### The change in volume per atom of Ba2LaCu3O7 (Pmmm) as a function of pressure

The aim is to find the pressure that brings the change in volume per atom of Ba2LaCu3O7 (Pmmm) to −6.529 %, within 0.200 %. Each run is an r2SCAN calculation in VASP. For reference, the available settings are 2.5, 5, 7.5 and 10 GPa, and no others.

Starting at 5 GPa, the calculation gives −3.624 %. Since the result is too high and the direction is not yet known, the next run is at 10 GPa. It yields −6.630 %. This falls within the tolerance, so the search is complete. For reference, interpolating the results gives about 9.83 GPa as the setting for exactly −6.529 %.